The strain along [001] under uniaxial stress at which Na2SrGeS4 (I-42m) reaches the wanted minimum direct gap

You wanted to know what strain along [001] under uniaxial stress brings the minimum direct gap of Na2SrGeS4 (I-42m) to 2.911 eV, give or take 0.004 eV. I ran r2SCAN calculations in VASP to find out. The set-up only allows runs at -3, -1.5, 0, +1.5 and +3 %, so I can't check any intermediate values.

To begin with I did a run at 0 % and got 2.951 eV. That is above the target. To see which way the value moves, a second run was needed, and at −1.5 % it gave 2.982 eV. Going by a straight line through the two most recent runs, the target should lie near +1.9 %. I used the nearest available setting, +1.5 %, which gave 2.924 eV. Since the value moved towards the target without reaching it, I carried on in the same direction to +3 %, which gave 2.903 eV. None of the available settings gets within the tolerance. The target of 2.911 eV sits between the results for +1.5 % and +3 %, adjacent settings, and the better of them is +3 % with 2.903 eV. A linear interpolation suggests the target would be reached at about +2.4 %.